### Which of the crystals of space group P-42m meets a target band gap?

This study searches 8 crystals of space group P-42m for a band gap of 2.585 eV within 0.080 eV. Each candidate is evaluated in turn with LDA as implemented in GPAW 26.7.0. The calculations employ structures relaxed in advance with PBEsol. Known values of the mean atomic mass for all candidates are summarised as follows.

\begin{tabular}{lr}
\hline
candidate & mean atomic mass (u) \\
\hline
Zn4Te2SeS & 78.5 \\
ScAlGa2N4 & 33.4 \\
Au8SO3 & 138.0 \\
ZnCdHg2Te4 & 136.2 \\
Al2Ga5InN8 & 39.3 \\
Ga7InSe8 & 77.2 \\
Zn2CdHgTe4 & 119.3 \\
Sc2Ga5InN8 & 41.6 \\
\hline
\end{tabular}

For crystals of space group P-42m, earlier data suggest that the band gap is mostly smaller where the mean atomic mass is higher, which is used to direct the search.

For the first candidate, Al2Ga5InN8, the calculated band gap is 1.950 eV.

The result is below the target, so ScAlGa2N4, with a lower mean atomic mass of 33.4 u, is calculated next and gives 2.628 eV.

The result agrees with 2.585 eV within the tolerance, so this crystal is the one sought.